For WSiC2 (P3m1), I'm looking for the biaxial strain in the (0001) plane that gives a mean nearest-neighbour distance of 1.931 Å ± 0.001 Å, using PBEsol in VASP 6.6.1. The runs are limited to the following settings: -1, -0.5, 0, +0.5 and +1 %.

Run 1 at 0 % comes out at 1.935 Å. The value so far is too high. Since stretching a crystal usually moves its atoms apart, the next run goes to -0.5 %, which gives 1.931 Å. That is within the tolerance, so the search stops here.